# Surface energy screening across films that contain indium

Among 15 films that contain indium, a crystal with a surface energy of 1.219 J/m² ± 0.040 J/m² is sought. Candidates are calculated one by one with PET-MAD-S 1.6 in UPET 0.3.1. The candidates and their mean nearest-neighbour distance, taken from earlier calculations:

\begin{tabular}{lrrr}
\hline
candidate & crystal structure & film & mean nearest-neighbour distance (Å) \\
\hline
InGaZnO4(11-20) & R3m & 6.6 Å & 1.9318 \\
Sc3In2N5(010) & Immm & 4.5 Å & 2.1864 \\
In3SbAsP(010) & Imm2 & 8.7 Å & 2.6186 \\
Al2In3As5(11-20) & R3m & 8.4 Å & 2.5243 \\
GaIn3Te2Se2(100) & C2 & 4.1 Å & 2.6636 \\
YScInN3(010) & Imm2 & 9.5 Å & 2.2696 \\
AlInSbP(11-20) & R3m & 4.3 Å & 2.4373 \\
YSc2In2N5(010) & Imm2 & 4.6 Å & 2.2519 \\
In3Sb2As(010) & Imm2 & 13.5 Å & 2.7022 \\
Al4InAs3P2(11-20) & R3m & 4.0 Å & 2.3592 \\
NaInSe2(11-20) & R-3m & 6.0 Å & 2.6914 \\
In2Bi(11-20) & P-6m2 & 13.6 Å & 3.1663 \\
AlIn2As3(100) & Imm2 & 4.2 Å & 2.4704 \\
In3AsPN(11-20) & P3m1 & 7.9 Å & 2.3354 \\
AlIn4Sb3N2(11-20) & R3m & 8.3 Å & 2.3603 \\
\hline
\end{tabular}

The selection uses a trend seen in earlier results for films that contain indium: a larger mean nearest-neighbour distance mostly comes with a lower surface energy.

In3AsPN(11-20) is taken first. Result: 0.454 J/m². Since the result falls short of the target, the search turns to InGaZnO4(11-20), whose mean nearest-neighbour distance is smaller, at 1.9318 Å. Its result is 1.224 J/m². This is within the tolerance of the target, so this crystal is the one sought.